## Ionisation energy across films that contain carbon

Target: an ionisation energy of 4.763 eV, within 0.090 eV. The candidates are 14 films that contain carbon. We run PBE calculations in VASP, one crystal after another.

For each candidate, the mean nearest-neighbour distance is known from earlier calculations. The table lists these values.

```
candidate         crystal structure                   film  mean nearest-neighbour distance (Å)
GeSn2C(11-20)                  P3m1                  7.9 Å                               2.2944
Si2SnC3(100)                   Imm2                  9.7 Å                               1.8974
Li2CO3(001)                    C2/c                  5.8 Å                               1.4922
Al4C3(10-11)                   R-3m                 14.4 Å                               1.9656
MgCO3(110)                     Pnma                  7.0 Å                               1.4335
CsCSN(100)                        –  8 Å, S at the surface                               1.8057
HfSiC2(11-20)                   R3m                  8.3 Å                               1.9377
Si3GeSnC3(11-20)               P3m1                  3.4 Å                               1.8850
PbCO3(010)                     Pnma                 10.5 Å                               1.5418
Al2Ga2C3(11-20)                R-3m                  6.7 Å                               1.9740
Ag2CO3(001)                  P2_1/m                  5.0 Å                               1.5633
SrCO3(010)                     Pnma                 10.3 Å                               1.5356
TiSiC2(11-20)                  P3m1                  9.7 Å                               1.8888
GePb3C2(11-20)                 P3m1                  8.0 Å                               2.3244
```

Among films that contain carbon, a larger mean nearest-neighbour distance mostly goes with a lower ionisation energy. This comes from earlier results. It helps us pick the next candidate. We start with Ag2CO3(001). The result is 5.807 eV. Too high. We move to a larger mean nearest-neighbour distance and try Si3GeSnC3(11-20) (1.8850 Å). The result is 4.812 eV. This crystal meets the target of 4.763 eV within the tolerance. We stop here, after two runs.